To find the pressure at which Zn3Al2Ge3N8 (Cmm2) has a lattice parameter a of 6.37 Å (within 0.01 Å), I did a series of PBEsol runs with VASP 6.6.1. We can run at 0, 2.5, 5 and 7.5 GPa, but not at anything in between or beyond those.

To begin with I did a run at 5 GPa and got 6.32 Å. Because pressure usually shortens the lattice parameters, a value that is too low tells you which side of the range to search. I therefore went to 0 GPa and got 6.37 Å. So 0 GPa does the job, giving 6.37 Å against the target of 6.37 Å, and it took two runs.